### Tuning the volume per atom of ZrO2 (P4_2/nmc) through the biaxial strain in the (001) plane

The aim of this part of the work was to locate the biaxial strain in the (001) plane for which the volume per atom of ZrO2 (P4_2/nmc) equals 11.21 Å³ within a tolerance of 0.03 Å³. The calculations were carried out with CHGNet 0.3.0 in the chgnet package. Since runs are possible only at -3.6, -2.4, -1.2 and 0 %, the answer is restricted to these values.

The first calculation, at 0 %, gives 11.73 Å³. It is known that stretching a crystal usually gives it more volume. As the current result was too high, this pointed to -2.4 % as the next setting, and the run there gave 11.36 Å³. A straight line through the last two results reaches the target at about -3.4 %. The nearest available setting is -3.6 %, which gives 11.22 Å³. This is close enough to the target of 11.21 Å³ to fall within the tolerance, which ended the search.